I used PBE in VASP to find which of 9 gold-doped crystals reaches a substitution energy of 5.2 eV. The tolerance was 0.1 eV, and each run covered one candidate. Each candidate's distance to the site's neighbours is known from earlier calculations, as follows:

\begin{tabular}{lrrr}
\hline
candidate & crystal structure & defect & mean distance to neighbours (Å) \\
\hline
ZnCdSe2 & R3m & Au-doped, cell of 28 atoms & 2.59 \\
MgZnCd2Te4 & I-4 & Au-doped, cell of 32 atoms & 2.78 \\
SrIr2 & cubic Laves & Au-doped, cell of 24 atoms & 2.84 \\
Al3Pd2 & P-3m1 & Au-doped, cell of 30 atoms & 2.77 \\
PdSe & NiAs type & Au-doped, cell of 36 atoms & 2.77 \\
MgSiN2 & Pna2\_1 & Au-doped, cell of 32 atoms & 2.28 \\
NiPdSi2 & P2\_1/m & Au-doped, cell of 32 atoms & 2.69 \\
Pd & fcc & Au-doped, cell of 27 atoms & 2.80 \\
Co & fcc & Au-doped, cell of 27 atoms & 2.58 \\
\hline
\end{tabular}

Earlier results for gold-doped crystals show that those with a larger distance to the site's neighbours mostly have a lower substitution energy. I used that to choose among the candidates. I started with Au-doped ZnCdSe2, which gives 1.9 eV. Too low, so I picked Au-doped MgSiN2, whose distance to the site's neighbours is smaller at 2.28 Å. Its result is 5.2 eV. That matches the target of 5.2 eV. The search ends with this crystal, after two runs.